We determine at what biaxial strain in the (001) plane the band gap of LaScAl2O6 (Imm2) comes to 4.212 eV within a tolerance of 0.006 eV. The calculations are carried out with r2SCAN in VASP 6.6.1. The setup permits computations at -1.6, -0.8, 0, +0.8 and +1.6 %, and no further settings are included in the series.

At 0 %, the starting point of the search, the result is 4.163 eV. Because the value is too low and the direction of the change is not yet known, a second calculation is carried out at −0.8 %, giving 4.127 eV. A straight line through the last two runs reaches the target at about +1.09 %. The nearest available setting is +0.8 %, and there the calculation gives 4.195 eV. The change moved the value toward the target without reaching it. The next run is therefore made further on, at +1.6 %, and yields 4.223 eV. Since +0.8 % and +1.6 % are adjacent settings whose results bracket the target of 4.212 eV, and neither result falls within the tolerance, the search closes without success. The best available choice is +1.6 %, at 4.223 eV, and the straight line joining the two results meets the target at about +1.29 %.